The question here is which of 12 crystals of space group R-3m that contain nitrogen has an elastic constant C44 of 100.49 GPa, within 4.00 GPa. We calculate the elastic constant C44 for one candidate at a time, using PBE in the unnamed plane-wave code.

The table below gives the mean nearest-neighbour distance for each candidate, taken from earlier calculations.

```json
[
  {"candidate": "Sc3GaN4", "mean nearest-neighbour distance (Å)": 2.22},
  {"candidate": "Y2CN", "mean nearest-neighbour distance (Å)": 2.48},
  {"candidate": "Ti2Nb3N5", "mean nearest-neighbour distance (Å)": 2.16},
  {"candidate": "SiGe3Sn2N8", "mean nearest-neighbour distance (Å)": 1.99},
  {"candidate": "Al3In2N5", "mean nearest-neighbour distance (Å)": 2.13},
  {"candidate": "Y2ScAlN4", "mean nearest-neighbour distance (Å)": 2.28},
  {"candidate": "ZrMoN2", "mean nearest-neighbour distance (Å)": 2.23},
  {"candidate": "HfGeN2", "mean nearest-neighbour distance (Å)": 2.29},
  {"candidate": "Sc3InN4", "mean nearest-neighbour distance (Å)": 2.27},
  {"candidate": "Y2ScInN4", "mean nearest-neighbour distance (Å)": 2.36},
  {"candidate": "Sc3AlN4", "mean nearest-neighbour distance (Å)": 2.19},
  {"candidate": "Hf3Ge3N8", "mean nearest-neighbour distance (Å)": 2.00}
]
```

In crystals of space group R-3m that contain nitrogen, as earlier results show, the elastic constant C44 mostly decreases as the mean nearest-neighbour distance becomes larger. This served as our guide in the search.

1. The search begins with ZrMoN2. Its elastic constant C44 is 191.65 GPa.
2. The result is above the target. We therefore pick Y2CN, whose mean nearest-neighbour distance is larger at 2.48 Å, and obtain 85.88 GPa.
3. To bring the value up, we take Y2ScInN4, which has a smaller mean nearest-neighbour distance (2.36 Å). This gives 83.51 GPa.
4. The result for Y2ScInN4 moved away from the target, against the rule of thumb, so the mean nearest-neighbour distance is not all that counts. We continue the search. Since the value is too low, the next choice is HfGeN2, with a smaller mean nearest-neighbour distance of 2.29 Å. Its result is 71.59 GPa.
5. Here the result for HfGeN2 went against the trend in mean nearest-neighbour distance, moving away from the target. We take this into account and continue. To bring the value up, we take Sc3InN4, which has a smaller mean nearest-neighbour distance (2.27 Å). This gives 101.90 GPa.

This is the crystal we were looking for, so the search ends here.